Target density for AlGaIn2O6 (R3) and the strain along [1-100] under uniaxial stress that gets there

Aim: find the strain along [1-100] under uniaxial stress at which AlGaIn2O6 (R3) has a density of 6.322 g/cm³, within 0.006 g/cm³. The runs use MACE-MPA-0 in MACE. We can run at -2.4, -1.2, 0, +1.2 and +2.4 % and at no other settings.

A first calculation at 0 % comes out at 6.379 g/cm³. +1.2 % was chosen next because stretching a crystal usually lowers its density and the last value was too high. It comes out at 6.350 g/cm³. By a linear estimate the target sits at about +2.4 %, so the next run is at the nearest available setting, +2.4 %. Result: 6.322 g/cm³. That is within the tolerance of the target, so the search stops here after three runs.